**Matching a target mean nearest-neighbour distance within a set of crystals with the cubic perovskite structure that contain oxygen**

Goal: a mean nearest-neighbour distance of 2.219 Å, within 0.010 Å. Candidates: 10 crystals with the cubic perovskite structure that contain oxygen. Method: CHGNet 0.3.0 in the chgnet package, one candidate per run.

Known in advance: the mean atomic mass of each candidate. Here it is:

```
candidate	mean atomic mass (u)
BaPbO3	78.51
MgSnO3	38.20
SrRuO3	47.34
CaHfO3	53.31
MgHfO3	50.16
SrHfO3	62.82
BaCeO3	65.09
LaAlO3	42.78
SrFeO3	38.29
SrNbO3	45.70
```

Earlier results for crystals with the cubic perovskite structure that contain oxygen give a useful rule. A higher mean atomic mass mostly comes with a larger mean nearest-neighbour distance. So the mean atomic mass guides the choice.

We start with LaAlO3. The result is 2.064 Å.

This is too low. So the next crystal should have a higher mean atomic mass. We take SrHfO3, with mean atomic mass 62.82 u. It gives 2.244 Å.

Too high. We move to a lower mean atomic mass and pick MgHfO3, whose mean atomic mass is 50.16 u. This gives 2.203 Å.

A straight line through the last two results reaches the target at a mean atomic mass near 55.10 u. The closest candidate still left is CaHfO3 (53.31 u), which gives 2.221 Å.

The result is within the tolerance of the target. We have found the crystal.